Here is our question. Which of 14 crystals of three elements has a minimum direct gap of 1.5 eV, within 0.2 eV? We calculate the minimum direct gap for one candidate at a time, using PBEsol in Quantum ESPRESSO. We already know the mean atomic mass of each candidate. They are shown in the table below.

| candidate | structure | mean atomic mass (u) |
|---|---|---|
| LiAlTe2 | R3m | 72.3 |
| Ga6InN7 | R-3m | 45.1 |
| ScTaO4 | C2/m | 48.3 |
| BaHfTe3 | Pnma | 139.7 |
| ZnSO4 | I-4 | 26.9 |
| Ta2CdO6 | P4_2/mnm | 63.4 |
| MgGa2O4 | R3m | 32.5 |
| HfZnN2 | R-3m | 68.0 |
| HgPtO2 | P2_1/c | 106.9 |
| Zr2HfO6 | P-3m1 | 50.8 |
| KInS2 | R-3m | 54.5 |
| Ca4Te3S | Pm-3m | 71.9 |
| Al7GaN8 | P3m1 | 23.2 |
| AlGa4N5 | R-3m | 37.6 |

The mean atomic mass is a good guide here. For crystals of three elements, earlier results show that a higher mean atomic mass mostly means a smaller minimum direct gap. We choose candidates with this in mind.

Our first choice is Ta2CdO6. For it we obtain 2.8 eV.

The value lies above the target. The next candidate should have a higher mean atomic mass. HgPtO2 has 106.9 u, and it gives 1.0 eV.

This falls short of the target. Next we look for a lower mean atomic mass. We take LiAlTe2, whose mean atomic mass is 72.3 u. It yields 0.4 eV.

With LiAlTe2, we got further from the target. The rule of thumb did not work here. Other things besides the mean atomic mass matter. The search goes on. The next candidate, HfZnN2, has a lower mean atomic mass of 68.0 u, chosen because the last result was too low. Its result is 2.6 eV.

The result is above what we want. We turn to Ca4Te3S, which has a higher mean atomic mass of 71.9 u. Its calculation gives 1.5 eV.

This crystal is the one we wanted. The search ends after five runs.